For TaW2 (CdI2 type), a work function of 4.36 eV is targeted, with a tolerance of 0.01 eV. The thickness of a film with (10-10) faces is varied, and each setting is calculated with PBE in GPAW. The search is restricted to 3.9, 7.9, 11.8 and 15.8 Å, since runs are possible at these settings alone.

At 15.8 Å, the result is 4.16 eV.
The first run was made at an extreme setting. Its result was too low. This left only the settings on one side as candidates. The next choice was 7.9 Å, which gave 4.26 eV.
The direction was correct, but the step was too short. At 3.9 Å, the result is 4.36 eV.
The run at 3.9 Å gives 4.36 eV, which meets the target. In total, three runs were needed.

The table that follows records each run in the sequence in which it was performed.

```
thickness (Å)  work function (eV)
15.8                         4.16
7.9                          4.26
3.9                          4.36
```